### Screening crystals of space group P2/m that contain sulfur for a particular lattice parameter b

Here, 11 crystals of space group P2/m that contain sulfur are candidates for a lattice parameter b of 3.6085 Å, with a tolerance of 0.0400 Å. Their lattice parameters b are calculated singly with PET-OMat-S, run in UPET, until one fits. The candidates are listed below together with their mean atomic mass, which is known beforehand.

```
candidate  mean atomic mass (u)
CaTi2S4                   37.72
CoAsS                     55.30
Pb3SeS2                  127.45
FeSeS                     55.63
Ge3SeS2                   60.16
Cr2CuS4                   42.25
ZnReS4                    63.31
Pb4Te2SeS                149.38
Sn3SeS2                   83.20
MnReS4                    61.56
PdPtTe2S2                103.47
```

Among crystals of space group P2/m that contain sulfur, previous calculations indicate that a higher mean atomic mass usually goes with a larger lattice parameter b. This trend informs which candidate to examine next.

The search starts with Pb4Te2SeS, which gives 4.4799 Å.

The result exceeds the target, and the search turns to a lower mean atomic mass. The choice is MnReS4, at 61.56 u, which yields 3.2727 Å.

Linear estimation gives a mean atomic mass of about 85.99 u for the target. Among the candidates left, Sn3SeS2 lies nearest at 83.20 u, and its result is 4.1837 Å.

A linear estimate from the last two results gives a mean atomic mass of about 69.54 u. ZnReS4 is nearest among those left. Its mean atomic mass is 63.31 u, and it gives 3.6155 Å.

This crystal fulfils the requirement, and no further candidates need to be examined.